How the strain along [0001] under uniaxial stress can bring Ti5AlRuC3 (R3m) to a wanted mean nearest-neighbour distance

Using MACE with MACE-MPA-0, runs at several settings were made to find the strain along [0001] under uniaxial stress at which the mean nearest-neighbour distance of Ti5AlRuC3 (R3m) is 2.2429 Å, within 0.0008 Å. Only the settings 0, +1, +2 and +3 % were available for the runs.

Starting at 0 %, the calculation returns 2.2376 Å. It is known that stretching a crystal usually moves its atoms apart. As the current value was too low, this pointed towards +1 %, and that run returned 2.2426 Å. This is close enough to the target of 2.2429 Å, so the search ended after two runs.